Calculations with PBEsol, run in VASP 6.6.1, are used to find the pressure that brings the volume per atom of CaSnO3 (R-3) to 12.71 Å³, allowing 0.05 Å³ either way. Only certain settings are open to the calculations here, namely 0, 3, 6, 9 and 12 GPa.

The opening run is made at 0 GPa and returns 13.38 Å³. So far the value is too high. Since pressure lowers the volume per atom, the next setting to try is 6 GPa, which gives 12.82 Å³. That moved in the right direction but fell short, so we go further, to 9 GPa, and get 12.57 Å³. Neither 6 GPa nor 9 GPa will do, although the target of 12.71 Å³ sits between their results. These are neighbouring settings, so nothing in between is available. The best that can be offered is 6 GPa, at 12.82 Å³, while a linear estimate places the ideal setting near 7.3 GPa.